Search for a specified surface energy among films with (010) faces that contain niobium

The task is to identify which of 13 films with (010) faces that contain niobium has a surface energy of 2.494 J/m², within 0.090 J/m². The surface energy is calculated for one candidate at a time with PBEsol in the unnamed plane-wave code. The following table summarises the mean nearest-neighbour distance of the candidates, taken from earlier calculations.

```json
[
  {"candidate": "TiTa2NbO8(010)", "crystal structure": "Imm2", "film": "6.9 Å", "mean nearest-neighbour distance (Å)": 1.92},
  {"candidate": "TaNb2WO8(010)", "crystal structure": "Cmm2", "film": "7.0 Å", "mean nearest-neighbour distance (Å)": 1.93},
  {"candidate": "Ti3NbCN3(010)", "crystal structure": "Cm", "film": "4.5 Å", "mean nearest-neighbour distance (Å)": 2.06},
  {"candidate": "ZrTiNbN3(010)", "crystal structure": "Imm2", "film": "8.8 Å", "mean nearest-neighbour distance (Å)": 2.13},
  {"candidate": "LiNb2O5(010)", "crystal structure": "Pmmn", "film": "12.1 Å", "mean nearest-neighbour distance (Å)": 1.90},
  {"candidate": "HfTa2Nb2C5(010)", "crystal structure": "Imm2", "film": "9.0 Å", "mean nearest-neighbour distance (Å)": 2.15},
  {"candidate": "TiNbO4(010)", "crystal structure": "Cmmm", "film": "10.1 Å", "mean nearest-neighbour distance (Å)": 1.93},
  {"candidate": "HfTaNbC3(010)", "crystal structure": "Imm2", "film": "4.5 Å", "mean nearest-neighbour distance (Å)": 2.16},
  {"candidate": "Nb2AsP(010)", "crystal structure": "Pc", "film": "19.1 Å", "mean nearest-neighbour distance (Å)": 2.52},
  {"candidate": "NbNiO4(010)", "crystal structure": "P2/c", "film": "10.9 Å", "mean nearest-neighbour distance (Å)": 1.88},
  {"candidate": "TaNb(010)", "crystal structure": "Cmmm", "film": "4.6 Å", "mean nearest-neighbour distance (Å)": 2.69},
  {"candidate": "NbW2SiGe5(010)", "crystal structure": "Cm", "film": "7.0 Å", "mean nearest-neighbour distance (Å)": 2.59},
  {"candidate": "Hf2TiNbC4(010)", "crystal structure": "C2/m", "film": "6.4 Å", "mean nearest-neighbour distance (Å)": 2.08}
]
```

Previous results for films with (010) faces that contain niobium suggest that a larger mean nearest-neighbour distance is mostly accompanied by a higher surface energy. The next candidate is chosen on this basis.

1. Starting with TaNb2WO8(010), the calculation yields a surface energy of 1.164 J/m².
2. To raise the result, the next crystal has a larger mean nearest-neighbour distance: HfTaNbC3(010), at 2.16 Å. Its calculation gives 2.022 J/m².
3. Since the result falls short of the target, the next candidate should have a larger mean nearest-neighbour distance. This is Nb2AsP(010) (2.52 Å), which gives 2.184 J/m².
4. With the result too low, a candidate with a larger mean nearest-neighbour distance is selected, namely NbW2SiGe5(010) at 2.59 Å. It yields 2.009 J/m².
5. The value for NbW2SiGe5(010) departs from the target in the direction opposite to that expected. Factors other than the mean nearest-neighbour distance are therefore involved. The search is continued. Since the result falls short of the target, the next candidate should have a larger mean nearest-neighbour distance. This is TaNb(010) (2.69 Å), which gives 2.474 J/m².

This is the crystal in question, and no further candidates are examined.